A crystal with a set elastic constant C44, sought among crystals of two elements

Target: an elastic constant C44 of 45 GPa, within 5 GPa, among 12 crystals of two elements. Each candidate is calculated in turn with PBEsol in GPAW.

Known volume per atom of the candidates, from previous calculations:

| candidate | volume per atom (Å³) |
|---|---|
| FeCo (CsCl type) | 11.1 |
| NiPt (P4/mmm) | 12.8 |
| RuGe (P2_13) | 14.1 |
| Si7Ge (P-4m2) | 20.4 |
| MgO (rock salt) | 9.4 |
| SiGe2 (P3m1) | 21.9 |
| HgSe (rock salt) | 22.9 |
| Li3P (P6_3/mmc) | 14.6 |
| NbZn3 (Cu3Au type) | 14.5 |
| CdSe (wurtzite) | 28.0 |
| YRh (CsCl type) | 19.4 |
| GaAg (CsCl type) | 16.9 |

The choice was guided by earlier results for crystals of two elements: where the volume per atom is larger, the elastic constant C44 is mostly lower.

A first calculation, for Si7Ge, gives 72 GPa. Above target, so the next candidate has a larger volume per atom: HgSe at 22.9 Å³, giving 20 GPa. A straight line through the last two results puts the target at a volume per atom of about 21.7 Å³. Of those left, SiGe2 comes nearest (21.9 Å³) and gives 48 GPa. With this, a crystal matching the target of 45 GPa is identified. The search ends here.